# Identifying, among sheets that contain selenium, a crystal of given electron affinity

The aim is to identify, among 11 sheets that contain selenium, a crystal whose electron affinity is 4.02 eV within 0.06 eV. Candidates are calculated sequentially with PBE+D3, using GPAW. The calculations used structures previously relaxed with PBE+D3(BJ).

Earlier calculations give the following values of band gap for the candidates.

| candidate | form | band gap (eV) |
|---|---|---|
| Bi2Sb2Te5Se | single layer | 0.812 |
| Bi2Se3 | 3 layers | 0.376 |
| InCuP2Se6 | single layer | 0.606 |
| GaSe | 2 layers | 1.517 |
| Sb2Se3 | 2 layers | 0.762 |
| InSe | 4 layers | 1.240 |
| SnSe2 | 2 layers | 0.658 |
| Ga2SeS | 4 layers | 1.487 |
| Sb4Te3Se3 | single layer | 0.375 |
| BiSb3Te5Se | 2 layers | 0.355 |
| GaIn2Se3 | 2 layers | 1.137 |

Earlier results for sheets that contain selenium show that those with a larger band gap mostly have a smaller electron affinity. This guides the choice of candidates.

The first calculation, for Bi2Se3, gives 5.11 eV. This is above the target, so a crystal with a larger band gap is taken next: InSe, with a band gap of 1.240 eV. It gives 4.01 eV. This meets the target within the tolerance, and the crystal sought is thus identified.